### Searching among crystals of space group P6_222 for a crystal with a chosen formation energy

Among 12 crystals of space group P6_222, one with a formation energy of 1.116 eV/atom within 0.100 eV/atom is sought. The calculations use MACE-MPA-0 in MACE, one candidate at a time. From earlier calculations, mean nearest-neighbour distance is already known for each candidate:

| candidate | mean nearest-neighbour distance (Å) |
|---|---|
| Mg2Cu | 2.70 |
| CaSO4 | 1.65 |
| WPb2 | 3.01 |
| TaSi2 | 2.59 |
| MoSn2 | 2.88 |
| LuPO4 | 1.66 |
| WSi2 | 2.55 |
| VGa2 | 2.60 |
| Mg2Co | 2.64 |
| VSi2 | 2.47 |
| MoSi2 | 2.54 |
| VAs2 | 2.69 |

In earlier results for crystals of space group P6_222, mean nearest-neighbour distance and formation energy mostly rise together: a larger mean nearest-neighbour distance goes with a higher formation energy. This guides the choice.

1. The first candidate is VGa2, with a formation energy of -0.128 eV/atom.
2. Too low. Next is WPb2, whose mean nearest-neighbour distance of 3.01 Å is larger, with a result of 1.097 eV/atom.

With this result the crystal that was looked for has been found.